## Search among crystals of three elements for a given effective electron mass

A crystal with an effective electron mass of 0.51 mₑ (tolerance 0.02 mₑ) is sought among 13 crystals of three elements. Each candidate is calculated in turn, using r2SCAN in VASP.

The minimum direct gap of each candidate, taken from earlier calculations, is listed below.

```
candidate,structure,minimum direct gap (eV)
Al2TeC,I-42d,1.07
InNO4,P3_121,2.79
TaGaC2,P6_3mc,1.41
Mg3HgS4,P3m1,1.70
Cd7Te5Se2,R3m,0.72
NaInS2,I-42d,2.54
Cd3SeS2,Cm,1.34
InHO2,Pmn2_1,2.54
SiGeO4,P1,5.14
PbBrCl,P4/nmm,3.29
CsAu3Te2,P-3m1,2.61
GaInN2,R3m,0.52
LaAlO3,I4/mcm,4.16
```

Earlier results for crystals of three elements show that those with a larger minimum direct gap mostly have a larger effective electron mass. This trend, which holds for crystals of three elements, was used to guide the choice. Starting with Mg3HgS4, an effective electron mass of 0.24 mₑ is obtained. The value falls short of the target. A larger minimum direct gap is chosen, that of PbBrCl (3.29 eV), giving 0.54 mₑ. From a straight line through the latest two points, a minimum direct gap of about 3.13 eV is expected. InNO4 (2.79 eV) is calculated next: 0.33 mₑ. End of search, target 0.51 mₑ. The minimum direct gap of the wanted crystal is placed between 2.79 eV and 3.29 eV by the results so far and by the guiding rule. None of the remaining candidates has a minimum direct gap in this interval. Of the crystals computed, PbBrCl came closest, with 0.54 mₑ.